Locating the thickness of a film with (0001) faces at which SiO2 (P3_221) reaches a target minimum direct gap

This section determines the thickness of a film with (0001) faces that gives SiO2 (P3_221) a minimum direct gap of 3.85 eV, within 0.01 eV, from PBE calculations in CP2K 2026.2. The available settings are limited to 5.5, 7.3, 9.1 and 10.9 Å.

At 10.9 Å, the first calculation yields 4.02 eV.

The result at the extreme setting exceeds the target, which leaves settings on a single side. Of these, 7.3 Å is the next to run, and it returns 3.85 eV. This satisfies the tolerance, and the search concludes.